**AgSbTeSe (P3m1): volume per atom against biaxial strain in the (0001) plane**

Calculations with PBE in VASP are used to find a suitable biaxial strain in the (0001) plane for AgSbTeSe (P3m1). The target is a volume per atom of 26.6 Å³. The tolerance is 0.1 Å³. Runs are possible only at the following settings: -2, -1, 0, +1 and +2 %.

At 0 %, the first run gives 26.9 Å³.

The value so far is too high. Since stretching a crystal usually gives it more volume, the next setting is taken from the side this points to. That setting is -2 %. It gives 26.4 Å³.

The linear estimate through the two latest points is -1.2 %. Rounded to an available setting, this is -1 %. The calculation there gives 26.6 Å³.

The result matches the target of 26.6 Å³ within the tolerance. No further runs are needed.